Which of 10 crystals of space group F-43m has a band gap of 1.904 eV, within 0.080 eV? The band gap is determined for one candidate at a time with GPAW 26.7.0 using r2SCAN. All crystals were first relaxed at the PBE level, and these structures were then used throughout.

The following table records the mean atomic mass, already known for every candidate.

```
candidate	mean atomic mass (u)
ZnCr4NiSe8	69
CaHg5	174
GaAlAs2	62
GaAlP2	40
Li2AgSn	60
InBTeF4	47
MgZnRh4O8	45
GaCo4AuS8	54
V4GaS8	41
GaAlN2	31
```

Among crystals of space group F-43m, earlier results indicate that a higher mean atomic mass mostly goes together with a smaller band gap, which served as a guide in selecting the next candidate. InBTeF4 is taken as the first candidate and yields 0.000 eV. As the result falls short of the target, the search turns to a crystal with a lower mean atomic mass, namely GaAlN2 (31 u), and obtains 3.185 eV. Drawing a straight line through the two most recent results places the target at a mean atomic mass of roughly 37 u, which leads to GaAlP2 (40 u) and a result of 1.913 eV. This crystal is therefore the one that was sought, and the search ended there.